Calculations with RPBE in GPAW, carried out for one candidate at a time, are used to find which of 10 films that contain arsenic has an ionisation energy of 4.939 eV within 0.030 eV. All structures had been relaxed with PBE prior to the calculations reported here.

Values of band gap for the candidates, obtained in earlier calculations, are collected in the table below.

```json
[
  {"candidate": "Al5GaAs4P2(010)", "crystal structure": "Cm", "film": "18.0 Å", "band gap (eV)": 1.051},
  {"candidate": "InAs(10-10)", "crystal structure": "wurtzite", "film": "7.6 Å", "band gap (eV)": 0.946},
  {"candidate": "AlAs(110)", "crystal structure": "zinc blende", "film": "10.1 Å", "band gap (eV)": 0.861},
  {"candidate": "Ge15As2N18(0001)", "crystal structure": "–", "film": "8 Å, As at the surface", "band gap (eV)": 0.890},
  {"candidate": "Al2Ga2AsP3(010)", "crystal structure": "Cm", "film": "3.9 Å", "band gap (eV)": 2.112},
  {"candidate": "Ga2AsP(110)", "crystal structure": "Pmc2_1", "film": "10.3 Å", "band gap (eV)": 1.364},
  {"candidate": "Al3AsP2(100)", "crystal structure": "Pmn2_1", "film": "7.9 Å", "band gap (eV)": 1.380},
  {"candidate": "Cd2AsCl(11-20)", "crystal structure": "P3m1", "film": "4.5 Å", "band gap (eV)": 1.888},
  {"candidate": "Ga2AsN(11-20)", "crystal structure": "P3m1", "film": "3.6 Å", "band gap (eV)": 2.078},
  {"candidate": "AlIn2AsP2(11-20)", "crystal structure": "P3m1", "film": "8.3 Å", "band gap (eV)": 1.486}
]
```

Earlier results for films that contain arsenic show that those with a larger band gap mostly have a higher ionisation energy. This trend guides the choice of candidates. The first candidate is InAs(10-10), with an ionisation energy of 4.761 eV. The value lies below the target. The search therefore moves to Ga2AsP(110), with a larger band gap of 1.364 eV, and obtains 4.939 eV. The result matches the target of 4.939 eV within the tolerance, so this is the crystal that was looked for.